Films with (100) faces screened for a given electron affinity

Among 12 films with (100) faces, one with an electron affinity of 1.0 eV ± 0.1 eV is to be found. PBEsol calculations in CP2K are made for one candidate at a time. The crystal structures had been relaxed with r2SCAN before these calculations. From earlier calculations, the following values of band gap are available for the candidates:

```
candidate         crystal structure    film  band gap (eV)
Sr2ZrTiO6(100)                 I4/m   5.6 Å            3.6
Si2GeSnC2(100)                I-4m2   3.5 Å            0.4
BaSrCa2Sb2O(100)               I4mm   4.8 Å            0.9
Li2MgZrO4(100)                I-4m2  10.5 Å            3.1
Au4IN(100)                    I-4m2   7.2 Å            0.7
Hf2N2O(100)                    C2/m  11.1 Å            1.8
BaCdSbF(100)                 P4/nmm   6.8 Å            0.4
In2O3(100)                     C2/m   5.8 Å            0.7
KLaTiO4(100)                 P4/nmm   7.6 Å            3.0
BaClF(100)                   P4/nmm  10.9 Å            5.0
Al2InSb3(100)                 I-4m2  11.1 Å            0.5
GeSnO4(100)                   I-4m2   7.8 Å            1.5
```

The candidates were chosen with the help of a trend seen in earlier results for films with (100) faces: where the band gap is larger, the electron affinity is mostly smaller.

1. GeSnO4(100) is calculated first, and its electron affinity comes out as 5.1 eV.
2. Too high a value is found, so the search moves to a larger band gap. For BaClF(100), with 5.0 eV, 1.1 eV is obtained.

This crystal is therefore the one that was sought, and the search ends after two runs.